This search looks for the biaxial strain in the (001) plane at which the density of ZrHfAl2Ni2 (Amm2) equals 7.55 g/cm³ within 0.02 g/cm³. Each run is a PET-OMat-S calculation in UPET 0.3.1. In this workflow I am limited to the settings -2, -1, 0, +1 and +2 %.

My first run is at 0 % and gives 7.72 g/cm³. At this point the result was too high. It is known that stretching a crystal usually lowers its density, so the next run used +1 % and gave 7.63 g/cm³. A straight line through the last two runs reaches the target at about +1.9 %. The nearest available setting is +2 %, which gives 7.55 g/cm³. That is within the tolerance, so the search stops here.